We ask at which strain along [010] under uniaxial stress the density of FeCuPt2 (Pmmm) reaches 15.69 g/cm³, within 0.01 g/cm³. We answer this with PBEsol calculations in GPAW. Calculations are available only at -2, -1, 0, +1 and +2 %.

The initial setting is +1 %. It yields 15.65 g/cm³.
The result to date is too low. The next step follows from the fact that stretching a crystal usually lowers its density. Setting 0 % gives 15.69 g/cm³.
The target, 15.69 g/cm³, is thus met within the tolerance. In total the search took two runs.